## Screening crystals of space group P-4m2 by elastic constant C33

The question is which of 11 crystals of space group P-4m2 has an elastic constant C33 of 97 GPa, within 6 GPa. The elastic constant C33 is calculated with PET-OMAD-S in UPET 0.3.1, one candidate at a time. The mean nearest-neighbour distance for each candidate, from earlier calculations:

\begin{tabular}{lr}
\hline
candidate & mean nearest-neighbour distance (Å) \\
\hline
GaAlN2 & 1.909 \\
Al2AsP & 2.399 \\
AlGa3Sb4 & 2.649 \\
AlIn5P6 & 2.503 \\
AlGaBi2 & 2.745 \\
ScZnInC2 & 2.244 \\
Al3InSb4 & 2.687 \\
Na2LiInP2 & 2.708 \\
Al4SbP2N & 2.255 \\
AlGa2InP4 & 2.388 \\
Li3MgAl4 & 2.783 \\
\hline
\end{tabular}

In earlier results for crystals of space group P-4m2, the elastic constant C33 was mostly lower where the mean nearest-neighbour distance was larger. I took this as the guide for the search.

The search begins with Al4SbP2N, whose elastic constant C33 is 105 GPa. The result is above the target, so I took AlGa2InP4, with a larger mean nearest-neighbour distance of 2.388 Å. It gives 111 GPa. Contrary to expectation from mean nearest-neighbour distance, the result for AlGa2InP4 lies further from the target. The search continues with another candidate. Since the value is too high, the next choice is AlIn5P6, whose mean nearest-neighbour distance is larger at 2.503 Å. The result is 94 GPa. This is the crystal I was looking for, so the search ends here.